### Adjusting strain along [100] under uniaxial stress to reach a target uniaxial stress in HfNb5N6 (C2/m)

The aim is to find the strain along [100] under uniaxial stress that brings the uniaxial stress of HfNb5N6 (C2/m) to −3.274 GPa, to within 0.300 GPa. Each run is a calculation with SevenNet-0 in SevenNet. Calculations are available only at -1.5, -0.75, +0.75 and +1.5 %.

The calculation at −0.75 %, the first in the series, gives −1.592 GPa. The value found up to this point is too high. More stretching needs more tensile stress, so the search moves to −1.5 %, where the result is −3.270 GPa. This meets the target of −3.274 GPa within the tolerance, which ends the search.